# Finding the biaxial strain in the (0001) plane that gives GeSiC2 (R3m) a target density

The goal is a density of 4.39 g/cm³, within 0.01 g/cm³, for GeSiC2 (R3m), and the setting we vary is the biaxial strain in the (0001) plane. All runs use PET-MAD-S 1.6 in UPET 0.3.1. The settings open to us are 0, +0.8, +1.6 and +2.4 %, and no runs are possible in between.

At 0 %, the first calculation yields 4.52 g/cm³.

Our current value is too high. Physics points the way here: stretching a crystal usually lowers its density. Following that, we moved to +1.6 % and obtained 4.39 g/cm³.

This meets the tolerance, and the search is finished.